The aim is to find the share of Al replaced by In that brings the Debye temperature of AlN (zinc blende) to 459.88 K with a tolerance of 30.00 K. Calculations are carried out at the r2SCAN level in VASP. Runs are available exclusively at 0, 25, 50, 75 and 100 %, and no intermediate settings were examined.

At 50 %, the first run returns 558.42 K. With the result too high and only one point available, the trend cannot be inferred, so we also calculate at 75 %, obtaining 455.68 K. As this matches 459.88 K within the tolerance, the procedure is complete after two runs. Interpolation indicates that exactly 459.88 K corresponds to roughly 74.0 %.